Question for this entry: which of the 9 films with (11-20) faces that contain antimony reaches an electron affinity of 4.628 eV (within 0.030 eV)? Each candidate gets its own LDA calculation in CP2K. Before these runs, the structures were relaxed with PBEsol. Here is the band gap of each candidate, as known from earlier work:

```
candidate           crystal structure    film  band gap (eV)
GaInSb2(11-20)                    R3m   8.9 Å            0.6
Ca2SbCl(11-20)                   P3m1  11.4 Å            1.1
InSb(11-20)                  wurtzite   4.6 Å            1.3
Al3In2Sb5(11-20)                  R3m   8.9 Å            0.7
AlGa2InSb4(11-20)                P3m1   6.6 Å            0.5
Ga2In2SbAs3(11-20)                R3m  10.6 Å            0.6
AlInSbAs(11-20)                  P3m1   6.5 Å            0.7
AlIn2Sb2P(11-20)                 P3m1   8.7 Å            0.9
GaInSbP(11-20)                   P3m1   8.4 Å            1.1
```

Previous results for films with (11-20) faces that contain antimony link a larger band gap with a smaller electron affinity in most cases, and I choose the next candidate with that in mind. I started with AlIn2Sb2P(11-20) and got 4.151 eV. That falls short, so I went to a smaller band gap with GaInSb2(11-20) (0.6 eV): 4.116 eV. I expected GaInSb2(11-20) to come closer, but it moved away. The band gap does not tell the whole story. To bring the value up I chose AlGa2InSb4(11-20), whose band gap of 0.5 eV is smaller. Its result is 4.624 eV. This is within tolerance, so the search ends here after three runs.